**Setting the density of states near the Fermi level of ZrCoBC (P4/nmm) by varying the thickness of a film with (100) faces**

Using the unnamed code with r2SCAN, runs at several settings were made to find the thickness of a film with (100) faces at which the density of states near the Fermi level of ZrCoBC (P4/nmm) is 0.430 states/eV per atom, within 0.010 states/eV per atom. Only the settings 5, 6.7, 8.4 and 10.1 Å were available for the runs.

I started with a run at 5 Å, which gives 0.629 states/eV per atom. Run one used an end setting and came out too high. That leaves settings on one side only. Next is 8.4 Å, which gives 0.463 states/eV per atom. The last step went in the right direction but not far enough, so the next run was made further on at 10.1 Å, which gives 0.433 states/eV per atom. This value is sufficiently close to the target, and so no further runs were needed.